# TaAgN2 (R-3m): which biaxial strain in the (0001) plane gave the minimum direct gap we were after

We used VASP 6.6.1 with PBE to work out which biaxial strain in the (0001) plane gave TaAgN2 (R-3m) a minimum direct gap of 1.214 eV, allowing 0.007 eV either way. Only the settings -1, 0, +1 and +2 % are admissible for the calculations.

At +2 %, the starting point, the calculation gave 1.298 eV. That first run, at the outermost setting, gave a value that was too high. Nothing lay past it, so we went the other way to +1 %, and the result was 1.264 eV. The direction was right, but we had not gone far enough. We continued to 0 %, which came out at 1.219 eV. This result was close enough to the target of 1.214 eV, and the search ended after three runs.

The table below lists every run described above, in the order they were made.

```
strain (%)	minimum direct gap (eV)
2	1.298
1	1.264
0	1.219
```